# Biaxial strain in the (001) plane as a route to a target strain normal to the plane in HfWO4 (Cmmm)

Calculations with PBE in CP2K are used to find at which biaxial strain in the (001) plane the strain normal to the plane of HfWO4 (Cmmm) comes to -1.082 %, within 0.300 %. Runs could be performed at -2.4, -1.2, +1.2 and +2.4 % and at no other settings.

A first calculation at +2.4 % gives -2.508 %. The value so far was too low. Since a crystal that is stretched in a plane usually gets thinner across it, the next run moved to +1.2 %, which gave -1.271 %. Since this is within the tolerance of the target value, the search was complete after two runs.